**Determination of the share of Se replaced by S at which WSe2 (single layer) attains a specified lattice parameter a**

This entry documents a search for the share of Se replaced by S at which WSe2 (single layer) attains a lattice parameter a of 3.1871 Å (tolerance 0.0070 Å), using PET-OMat-S in UPET. Calculations are available only at the following settings: 0, 33.3, 50, 83.3 and 100 %.

A first calculation at 0 % gives 3.3241 Å. A value that is too high at the outermost setting leaves only one direction open. This was the outcome of the first run, and the search continued with 50 %, which gave 3.2500 Å. On a straight line through the last two results, the target lies at approximately 92 %. At 100 %, the closest available setting, the value is 3.1879 Å. As the result falls within the tolerance, the search is complete.